### Which of the films that contain hafnium has the wanted density of states near the Fermi level?

The task is to find, among 13 films that contain hafnium, a crystal whose density of states near the Fermi level is 0.65 states/eV per atom, to within 0.03 states/eV per atom. Each candidate is calculated in turn with LDA in SIESTA 5.4.2.

The table below lists the mean nearest-neighbour distance of each candidate, taken from earlier calculations.

```
candidate,crystal structure,film,mean nearest-neighbour distance (Å)
Hf4ZnSn(010),C2/m,5.4 Å,2.862
Hf3Pd3Si2Pb(001),–,"11 Å, Pb at the surface",2.549
Hf4CN(100),Cmmm,7.6 Å,2.195
HfTiZn(001),–,"11 Å, Hf at the surface",2.721
HfNi2Pt2W(100),–,"8 Å, Pt at the surface",2.532
HfTaC2(110),P4/mmm,6.8 Å,2.190
Hf3NiPd3Si2(001),–,"11 Å, Ni at the surface",2.472
HfN(10-10),NiAs type,8.1 Å,2.183
HfTiNi2Si4(100),–,"8 Å, Hf at the surface",2.376
HfFe2Ni2W(100),–,"8 Å, Fe at the surface",2.475
Hf3TaPd3Si2(001),–,"11 Å, Ta at the surface",2.546
BaHfO2(11-20),R3m,7.3 Å,2.113
HfNi4W(100),–,"8 Å, Ni at the surface",2.474
```

Earlier results for films that contain hafnium show that those with a larger mean nearest-neighbour distance mostly have a higher density of states near the Fermi level, and this guides the choice of candidates. For the first candidate, Hf4ZnSn(010), the density of states near the Fermi level is 1.12 states/eV per atom. This is too high, so a crystal with a smaller mean nearest-neighbour distance comes next: HfFe2Ni2W(100), with 2.475 Å. It gives 1.14 states/eV per atom. The rule of thumb does not hold for HfFe2Ni2W(100), whose result lies further from the target. Clearly more than the mean nearest-neighbour distance counts here, and we continue. To lower the result, a candidate with a smaller mean nearest-neighbour distance is selected: BaHfO2(11-20) (2.113 Å), giving 0.64 states/eV per atom. That is close enough to 0.65 states/eV per atom, and the search ends with this crystal.